**Finding the share of N replaced by As at which Ga3AlN4 (Pm) reaches a target density**

Using PBEsol in VASP 6.6.1, we look for the share of N replaced by As that brings the density of Ga3AlN4 (Pm) to 5.30 g/cm³, within 0.03 g/cm³. Now, runs can be done at 0, 25, 50, 75 and 100 %, but not at any other setting.

Beginning at 100 %, the result is 4.89 g/cm³.

An extreme setting was tried first, and its value is too low. The search therefore moves to the remaining side, starting with 50 %, which yields 5.32 g/cm³.

That result is within the tolerance, and the search ends.